A minimum direct gap of 0.842 eV, with a tolerance of 0.090 eV, is to be found among 11 films that contain silicon. Each candidate is calculated separately with PBE in the unnamed plane-wave code. Values of mean nearest-neighbour distance known from earlier calculations are listed below for each candidate:

| candidate | crystal structure | film | mean nearest-neighbour distance (Å) |
|---|---|---|---|
| Si4Ge2SnC3(11-20) | R3m | 3.5 Å | 1.9840 |
| MgSiP2(110) | I-42d | 4.1 Å | 2.2413 |
| SiGe2Sn3C6(010) | Cm | 10.2 Å | 1.9754 |
| SiGe6C(11-20) | P3m1 | 3.9 Å | 2.2097 |
| Al4SiC2(11-20) | R-3m | 7.1 Å | 2.0379 |
| ZnSiN2(11-20) | P3m1 | 13.8 Å | 1.7775 |
| SiGeO4(010) | P2_1/c | 8.7 Å | 1.7754 |
| Si2GeSnC2(11-20) | P3m1 | 3.5 Å | 1.9320 |
| SiGe2Pb(100) | Pmn2_1 | 4.2 Å | 2.5548 |
| Al8SiGeC4(11-20) | – | 7 Å, Ge at the surface | 2.0403 |
| Si2N2O(010) | Cmc2_1 | 8.3 Å | 1.6541 |

Among films that contain silicon, minimum direct gap mostly falls as mean nearest-neighbour distance rises according to earlier results. This trend was used to pick the next candidate. Al8SiGeC4(11-20) was calculated first and gives 0.528 eV. This is too low, so a crystal with a smaller mean nearest-neighbour distance is taken next: SiGe2Sn3C6(010), with a mean nearest-neighbour distance of 1.9754 Å. It gives 0.701 eV. A straight line through the last two results puts the target at a mean nearest-neighbour distance of about 1.9225 Å. Of the remaining candidates, Si2GeSnC2(11-20) comes nearest (1.9320 Å), and it gives 0.874 eV. This crystal meets the tolerance and is the one that was looked for.